Task: search 10 films with (001) faces for an electron affinity of 3.93 eV within 0.10 eV, running PBE in CP2K for one candidate at a time. Before these calculations, the crystal structures were relaxed with PBEsol. Start from band gap, known for each candidate from earlier calculations.

| candidate | crystal structure | film | band gap (eV) |
|---|---|---|---|
| Co2GeSeS2(001) | P2_1 | 11.1 Å | 0.174 |
| HfTiO4(001) | P2_1 | 15.1 Å | 2.588 |
| TaNO(001) | C2/m | 19.2 Å | 1.749 |
| RbCl(001) | rock salt | 9.8 Å | 4.807 |
| BaSnPbO4(001) | – | 13 Å, Pb at the surface | 2.315 |
| ZrTiO4(001) | C2/m | 14.5 Å | 2.866 |
| MgS(001) | – | 10 Å, Mg at the surface | 2.845 |
| ZnO(001) | rock salt | 4.3 Å | 0.845 |
| TaAlO4(001) | C2/m | 6.2 Å | 4.424 |
| MgTi2O5(001) | Cmcm | 10.0 Å | 2.211 |

Earlier results for films with (001) faces show band gap and electron affinity mostly moving in opposite directions: a larger band gap, a smaller electron affinity. The next candidate is chosen accordingly. First, MgS(001). Its electron affinity comes out as 3.10 eV. Too low, so the next pick has a smaller band gap: TaNO(001), 1.749 eV, giving 4.34 eV. A linear estimate places the target at about 2.111 eV in band gap. Of the remaining crystals, MgTi2O5(001) (2.211 eV) is nearest. Result: 3.92 eV. This crystal meets the tolerance and ends the search.